Determination of the biaxial strain in the (001) plane at which ZrC (rock salt) attains a specified phonon-limited resistivity at 300 K

This entry documents a search for the biaxial strain in the (001) plane at which ZrC (rock salt) attains a phonon-limited resistivity at 300 K of 17.97 μΩ cm (tolerance 0.30 μΩ cm), using PBEsol in the unnamed code. The search is restricted to the computed settings, namely -1.5, 0, +1.5 and +3 %.

The first run, at +3 %, gives 20.52 μΩ cm. A value that is too high at the outermost setting leaves only one direction open. This was the outcome of the first run, and the search continued with 0 %, which gave 16.11 μΩ cm. A linear estimate from the last two results places the target near +1.3 %. The closest setting, +1.5 %, gives 18.14 μΩ cm. The search therefore ends, having required three runs in total.